Target: an in-plane stress of 2.0 GPa for NiSb (NiAs type), within 0.5 GPa. The setting varied is biaxial strain in the (0001) plane, and the in-plane stress is calculated with MACE-MPA-0 using MACE 0.3.16. Runs are available only at -2, -1, +1 and +2 %.

Starting at -1 % yields -2.4 GPa.

The value so far is too low. Since more stretching needs more tensile stress, the next run moves to +2 %, which gives 4.3 GPa.

On a linear estimate the target lies at about +1.0 %. Running at the nearest available setting, +1 %, yields 2.2 GPa.

That is within tolerance of the target, so the search stops here.